Which of 14 crystals that contain selenium has a transverse speed of sound of 1.775 km/s, within 0.040 km/s? The transverse speed of sound is calculated for one candidate at a time. The calculations use PET-MAD-S 1.6 in UPET 0.3.1.

No calculation is needed for the mean atomic mass. It is known for every candidate, as listed.

| candidate | mean atomic mass (u) |
|---|---|
| Mg2Zn2TeSeS2 (P1) | 56.3 |
| Ba2CdSe2F2 (P-4m2) | 83.3 |
| Cd4Se3S (P-43m) | 89.8 |
| Ga2Au2SeS3 (Pm) | 88.6 |
| MgPbTeSe (R3m) | 109.5 |
| ZnHgSeS (P3m1) | 94.3 |
| Zn2Cd2Te3Se (R3m) | 102.2 |
| Mg3CdTeSeS2 (Pmm2) | 57.0 |
| InAuSe2 (P3m1) | 117.4 |
| Al2In2SeS5 (C2) | 52.3 |
| Zn3CdTeSe2S (Pmm2) | 78.3 |
| MgZn3Se4 (I-42m) | 67.0 |
| Ca4Te3Se (Pm-3m) | 77.8 |
| CdCu2SnSe2S2 (C2) | 72.5 |

Among crystals that contain selenium, a higher mean atomic mass mostly goes with a lower transverse speed of sound. Earlier results show this. We use it to pick the next candidate. The first candidate is MgZn3Se4. Its transverse speed of sound comes out at 2.362 km/s. The result is above the target. A crystal with a higher mean atomic mass is needed. ZnHgSeS has a mean atomic mass of 94.3 u, and it gives 1.774 km/s. The search ends here. This crystal is the one sought.